To locate the biaxial strain in the (0001) plane that brings the mean nearest-neighbour distance of GaAlN2 (P3m1) to 1.8985 Å (tolerance 0.0010 Å), we carried out a series of r2SCAN calculations with VASP 6.6.1. Calculations are available only at the following settings: -1.6, -0.8, 0, +0.8 and +1.6 %.

The search started at 0 % with a result of 1.9095 Å. It is known that stretching a crystal usually moves its atoms apart. As the value so far was too high, the search moved to −0.8 %, where the result was 1.9039 Å. From a linear estimate based on the last two runs, the target should be reached near −1.57 %. The run at −1.6 %, the nearest available setting, gives 1.8978 Å. With 1.8978 Å at −1.6 %, the target of 1.8985 Å is reached after three runs.

For reference, all calculations are collected below in the sequence in which they were carried out.

| strain (%) | mean nearest-neighbour distance (Å) |
|---|---|
| 0 | 1.9095 |
| −0.8 | 1.9039 |
| −1.6 | 1.8978 |